### Locating a target shear modulus within a set of crystals of three elements

Among 12 crystals of three elements, we searched for one with a shear modulus of 116 GPa, within 4 GPa, calculating one candidate at a time with UPET 0.3.1 at the PET-OMAD-S level.

Earlier calculations provide the volume per atom for every candidate, as summarized below.

| candidate | structure | volume per atom (Å³) |
|---|---|---|
| Cs2RbI3 | P-3m1 | 44.223 |
| Tl2IBr | P4/mmm | 38.159 |
| ZnHg5Te6 | P31m | 33.393 |
| LuRh3B | Pm-3m | 14.023 |
| HfGaHg | P-6m2 | 18.574 |
| In2SbP | R-3m | 23.822 |
| Tl2BrCl | Fd-3m | 33.363 |
| TaNbC2 | Imm2 | 11.319 |
| ScAuSn | half-Heusler | 21.999 |
| Zn2Cd3Pt3 | Pmm2 | 16.060 |
| RbK3I4 | Pm-3m | 44.444 |
| GaMoSi | P3_212 | 14.036 |

Among crystals of three elements, a larger volume per atom has mostly gone with a lower shear modulus in earlier results, and the choice of candidates is guided by this. The first candidate is ScAuSn, with a calculated shear modulus of 44 GPa. With the result below the target, we turned to TaNbC2, whose volume per atom of 11.319 Å³ is smaller, and found 118 GPa. This crystal is therefore the one that was looked for, and the search ends after two runs.